The question addressed is which of 12 crystals that contain aluminium has a volume per atom of 23.654 Å³, within 0.600 Å³. The volume per atom is calculated one candidate at a time with PBE in the unnamed code.

The following table gives the mean atomic mass, already known, for each candidate.

```
candidate         mean atomic mass (u)
Sc4AlAs (F-43m)                     47
Al4N3 (R-3m)                        21
KAl (R-3m)                          33
AlN (rock salt)                     20
Al3Bi2O (Amm2)                      86
Al3BN2 (P3m1)                       20
AlC2 (I4/mcm)                       17
Sc4Al (R-3m)                        41
Al4GaRu2 (C2/m)                     54
Al2B2As (P6/mmm)                    30
AlAs4 (P4/mnc)                      65
ScAl2P3 (P4mm)                      32
```

The selection is guided by a trend seen in earlier results for crystals that contain aluminium: where the mean atomic mass is higher, the volume per atom is mostly larger as well. A first calculation was made for Sc4AlAs, giving 22.173 Å³. To bring the result up, a candidate with a higher mean atomic mass is needed. The next calculation is for Al4GaRu2, with a mean atomic mass of 54 u, and gives 15.842 Å³. The result for Al4GaRu2 moved away from the target, against the rule of thumb, so the mean atomic mass is evidently not all that counts. The search was continued. Since the result was too low, Al3Bi2O was chosen next for its higher mean atomic mass of 86 u. A value of 23.879 Å³ was obtained. This is the crystal that was looked for, and no further candidates are examined. In total, three runs were required.